# Selecting from crystals that contain gallium a crystal with a required band gap

The question in this section is which of 10 crystals that contain gallium has a band gap of 2.43 eV, to within 0.08 eV. The band gap was calculated one candidate at a time with LDA in GPAW 26.7.0. All structures had first been relaxed with r2SCAN, and these relaxed structures were then used for the calculations. The mean atomic mass was already available for all the candidates and is listed below.

| candidate | mean atomic mass (u) |
|---|---|
| GaIn3Se4 (I-42m) | 91.26 |
| HfZn3AlGa2 (C2/m) | 77.29 |
| GaInN2 (P-6m2) | 53.14 |
| AlGa3SbAs3 (Pmm2) | 72.83 |
| GaIn2AsP2 (Cc) | 72.71 |
| Sc2Ga3InN6 (R3) | 41.50 |
| Ga2Se2S (Cm) | 65.89 |
| GaAsS4 (I-4) | 45.48 |
| GaIn2As2P (I-4m2) | 80.03 |
| AlGa5N6 (R3) | 38.30 |

In earlier results for crystals that contain gallium, the mean atomic mass and the band gap mostly move in opposite directions, with a higher mean atomic mass going with a smaller band gap, and this guided the choice. The search started with GaIn2AsP2, giving a band gap of 0.31 eV. Since the result is too low, I moved to AlGa5N6, whose mean atomic mass is lower at 38.30 u, and this gives 2.41 eV. The result is within the tolerance of the target, which means this is the crystal being looked for. The search took two runs.